I am looking for the share of N replaced by P at which the density of states near the Fermi level of Hf5CN4 (I4/m) comes to 0.359 states/eV per atom (within 0.004 states/eV per atom), using PBE in VASP. Runs are possible only at 0, 25, 50, 75 and 100 %, so the answer has to come from these settings.

I started at 0 %, which gives 0.279 states/eV per atom. First run: extreme setting, value too low. Remaining settings lie on one side. Run at 50 % gives 0.325 states/eV per atom. The direction was right, but the step was too short. The next run, further on at 75 %, gives 0.342 states/eV per atom. Fitting a line to the last two runs puts the target at about 100 %, so I went to 100 % as the nearest setting. It gives 0.361 states/eV per atom. This result lies within the tolerance, and I ended the search at this point.